To find which of 8 crystals that contain selenium reaches a minimum direct gap of 0.9 eV within 0.1 eV, the candidates are calculated one by one with PBE+D3 in VASP. Before these calculations, all structures were relaxed with r2SCAN+D3(BJ). The following table gives the known mean atomic mass of every candidate.

\begin{tabular}{lrr}
\hline
candidate & structure & mean atomic mass (u) \\
\hline
Ga2TeSe & P3m1 & 86.5 \\
BiSbTe2Se & C2/m & 133.0 \\
LiH3Se3C & Pna2\_1 & 32.4 \\
BiSbTe2Se & Cm & 133.0 \\
In3Se2S & Cm & 89.1 \\
BiSbTe2Se & P2\_1/m & 133.0 \\
GaSe & R3m & 74.3 \\
SnSeS & Cm & 76.6 \\
\hline
\end{tabular}

As earlier results for crystals that contain selenium show, those with a higher mean atomic mass tend to have a smaller minimum direct gap, which serves as a guide in choosing candidates.

First, BiSbTe2Se (P2_1/m) is calculated, giving a minimum direct gap of 0.2 eV.

The result is too low, so the next candidate should have a lower mean atomic mass: In3Se2S, at 89.1 u, which gives 0.6 eV.

With the value too low, GaSe follows, having a lower mean atomic mass of 74.3 u. It gives 0.9 eV.

Here the tolerance is met, and this crystal is the one that was looked for.